The question addressed here is which of 10 crystals that contain gallium reaches an estimated Vickers hardness of 17.9 GPa, with a tolerance of 0.1 GPa. It is answered by calculating the estimated Vickers hardness with r2SCAN in the unnamed code, candidate by candidate.

The table below shows the bulk modulus of each candidate, as obtained in earlier calculations.

\begin{tabular}{lr}
\hline
candidate & bulk modulus (GPa) \\
\hline
Ga6SbAs5 (P3m1) & 67 \\
GaInSbP (R3m) & 60 \\
Ga4SbAsP2 (Pm) & 72 \\
GaIn2Sb2As (Imm2) & 50 \\
Ga2SbAs (Pmc2\_1) & 61 \\
Ga3AlN4 (Pm) & 201 \\
GaAs (wurtzite) & 72 \\
AlGaInSb3 (Cm) & 51 \\
GaInP2 (Cm) & 77 \\
AlGaInP3 (P6\_3mc) & 80 \\
\hline
\end{tabular}

For crystals that contain gallium, previous results show a tendency for the estimated Vickers hardness to be higher where the bulk modulus is higher. This is used to guide the search.

For the first candidate, AlGaInSb3, the calculation yields 4.4 GPa. This lies below the target. With its higher bulk modulus of 201 GPa, Ga3AlN4 is calculated next and gives 17.9 GPa. This lies within the tolerance around the target of 17.9 GPa, so this crystal is the one sought. The search required two runs.